At which biaxial strain in the (0001) plane does the mean nearest-neighbour distance of Al5GaP6 (P31m) reach 2.378 Å, within 0.002 Å? Calculations with GFN1-xTB in tblite answer this. Runs can only be done at -1.6, -0.8, 0, +0.8 and +1.6 %. Nothing in between is available.

At 0 %, the first calculation yields 2.404 Å. So far the result is too high. It is known that stretching a crystal usually moves its atoms apart. This points to −0.8 % as the next setting, and it gives 2.391 Å. The linear estimate from the last two runs puts the target near −1.60 %. We run at −1.6 %, the closest setting, and obtain 2.379 Å. That is close enough to the target of 2.378 Å, so the search stops here after three runs.